### Looking through films with (111) faces for a given density of states near the Fermi level

Our task is to find, among 14 films with (111) faces, a crystal with a density of states near the Fermi level of 1.759 states/eV per atom, within 0.040 states/eV per atom. Each candidate gets its own LDA calculation in Quantum ESPRESSO 7.5. From earlier calculations we already have the mean nearest-neighbour distance of each candidate, and we put them in a table.

| candidate | crystal structure | film | mean nearest-neighbour distance (Å) |
|---|---|---|---|
| RhRu2(111) | – | 13 Å, Rh at the surface | 2.61 |
| PdRu2(111) | – | 13 Å, Pd at the surface | 2.59 |
| ZnPt3(111) | Cu3Au type | 4.5 Å | 2.67 |
| Al2Ru(111) | antifluorite | 13.3 Å | 2.45 |
| Au3Pt2(111) | – | 12 Å, Pt at the surface | 2.80 |
| Fe2Au3(111) | – | 12 Å, Fe at the surface | 2.66 |
| Nb(111) | bcc | 5.6 Å | 2.60 |
| Ni(111) | fcc | 7.9 Å | 2.40 |
| Ru(111) | – | 13 Å, Ru at the surface | 2.60 |
| In(111) | fcc | 10.7 Å | 3.19 |
| FeNi3(111) | Cu3Au type | 8.0 Å | 2.39 |
| Cu2Au3(111) | – | 12 Å, Cu at the surface | 2.63 |
| Ag3Hg(111) | Cu3Au type | 7.1 Å | 2.85 |
| Al(111) | fcc | 11.6 Å | 2.82 |

We lean on a trend from earlier results. In films with (111) faces, the ones with a larger mean nearest-neighbour distance mostly show a lower density of states near the Fermi level, and that tells us where to look.

1. Our first calculation, for Ru(111), gives a density of states near the Fermi level of 1.213 states/eV per atom.
2. Too low. We move to a smaller mean nearest-neighbour distance and take Ni(111), whose mean nearest-neighbour distance is 2.40 Å. It gives 1.733 states/eV per atom.

So this is the crystal we are looking for, and we stop after two runs.